### Choice of biaxial strain in the (001) plane for a target strain normal to the plane in GaAlN2 (P-4m2)

The question is which biaxial strain in the (001) plane gives GaAlN2 (P-4m2) a strain normal to the plane of -1.10 %, allowing a deviation of 0.20 %. I answer it with ABINIT, at the RPBE level. Only the settings -2, -1, +1 and +2 % are open to calculation.

The first run, at -2 %, gives 2.01 %. I next try +1 %, because the current value is too high and a crystal that is stretched in a plane usually gets thinner across it. The run gives -1.06 %. This meets the target of -1.10 % within the tolerance, so no further run is needed.